I searched for the strain along [110] under uniaxial stress that gives AlPtMo6 (Pm-3) a density of 10.613 g/cm³, accepting a deviation of 0.010 g/cm³. All runs used PET-OMat-S with UPET. Calculations can only be run at the following settings: -3, -1.5, 0, +1.5 and +3 %.

At 0 %, the calculation gives 10.661 g/cm³. Because stretching a crystal usually lowers its density, and the current value is too high, the appropriate next step is +1.5 %. The run there gives 10.607 g/cm³. That is close enough to the target of 10.613 g/cm³, and the search concludes after two runs.